Determination of the biaxial strain in the (001) plane at which NaF (rock salt) attains a specified density

At which biaxial strain in the (001) plane does the density of NaF (rock salt) come to 2.97 g/cm³, to within 0.01 g/cm³? This is answered here by r2SCAN calculations using VASP 6.6.1. No settings other than -2, -1, 0, +1 and +2 % are available for runs.

The initial run is carried out at 0 % and gives 2.92 g/cm³.

So far the value is too low. It is known that stretching a crystal usually lowers its density, and the search is therefore moved to -1 %, where 2.97 g/cm³ results. The target of 2.97 g/cm³ is thus reached within the tolerance, and the search ends here.